This search looks for the biaxial strain in the (110) plane that brings the density of Y3InC (Pm-3m) to 5.59 g/cm³, within 0.02 g/cm³, using PBEsol in GPAW. We can run at -2.4, -1.2, 0, +1.2 and +2.4 %, nothing in between.

Run one is at 0 % and gives 5.69 g/cm³.

Next run: +1.2 %, chosen because the value is too high and stretching a crystal usually lowers its density. It gives 5.59 g/cm³. Close enough to 5.59 g/cm³, and the search stops here.